Using PBEsol in Quantum ESPRESSO 7.5, we calculate the surface energy of 8 films with (111) faces one by one until one reaches 1.13 J/m² within 0.04 J/m². The following table collects the mean nearest-neighbour distance of the candidates, taken from earlier calculations.

```
candidate,crystal structure,film,mean nearest-neighbour distance (Å)
Fe(111),fcc,3.9 Å,2.29
BaCl2(111),fluorite,16.7 Å,3.12
Ag2O(111),Pn-3m,5.4 Å,2.05
RuGe2(111),fluorite,6.8 Å,2.48
CuAu3(111),Cu3Au type,4.6 Å,2.69
IrSi2(111),fluorite,6.6 Å,2.40
Al3Cu(111),Cu3Au type,4.5 Å,2.71
CaCl2(111),fluorite,11.5 Å,2.86
```

The search draws on earlier results for films with (111) faces, in which the surface energy is mostly lower where the mean nearest-neighbour distance is larger.

We begin with CuAu3(111), which gives 1.06 J/m². The value falls short, so we move to IrSi2(111), with a smaller mean nearest-neighbour distance of 2.40 Å. It returns 1.14 J/m². This crystal meets 1.13 J/m², and the search concludes.